## Setting the volume per atom of WS2 (P6_3/mmc) by biaxial strain in the (0001) plane

We looked for the biaxial strain in the (0001) plane that brings the volume per atom of WS2 (P6_3/mmc) to 17.763 Å³ (tolerance 0.070 Å³), calculating with PBE+D3(BJ) in VASP. Calculations can only be run at the following settings: -2.4, -1.2, 0, +1.2 and +2.4 %.

We started at 0 %, which gives 17.413 Å³. At this stage the value is too low. Given that stretching a crystal usually gives it more volume, the next setting is +2.4 %, at 18.122 Å³. Linearly, the target should lie near +1.2 %. The closest setting available is +1.2 %, and it gives 17.766 Å³. Close enough to 17.763 Å³, so the search is complete.

Every run mentioned above appears in the table that follows, listed in order of calculation.

```
strain (%),volume per atom (Å³)
0,17.413
2.4,18.122
1.2,17.766
```